# Finding a target electron affinity among films that contain gallium

Calculations with PBEsol in VASP, done one candidate at a time, were used to find which of 13 films that contain gallium has an electron affinity of 4.29 eV, within 0.04 eV. Known band gaps from earlier calculations, per candidate:

```
candidate           crystal structure    film  band gap (eV)
Al2Ga3AsP4(010)                    Cm   3.9 Å           1.84
Al3Ga2InN6(010)                    Cm  14.4 Å           2.13
GaInAs2(100)                   Pmn2_1   6.2 Å           0.45
GaInS3(10-10)                     R32   7.3 Å           1.44
AlGa2N3(010)                     Imm2   9.5 Å           2.08
GaSiO3(11-20)                   P-31m   7.0 Å           3.22
Al4GaSb2As3(11-20)                R3m   8.3 Å           0.80
GaInS2(100)                    Pmn2_1   7.6 Å           1.04
GaN(110)                  zinc blende  15.9 Å           1.56
AlGaAsN(11-20)                   P3m1   5.4 Å           0.49
GaIn2As2N(100)                   Imm2   3.8 Å           1.49
ScGaO3(100)                      C2/m  12.5 Å           3.52
Ga5InAs6(10-10)                  P31m   6.1 Å           0.88
```

Among films that contain gallium, a larger band gap has mostly gone with a smaller electron affinity in earlier results, so the search uses that. GaIn2As2N(100) first: 3.86 eV. That is below target. Next is Al4GaSb2As3(11-20), with a smaller band gap of 0.80 eV. Result: 4.27 eV. That is close enough to 4.29 eV to be within the tolerance, so this crystal is the one sought.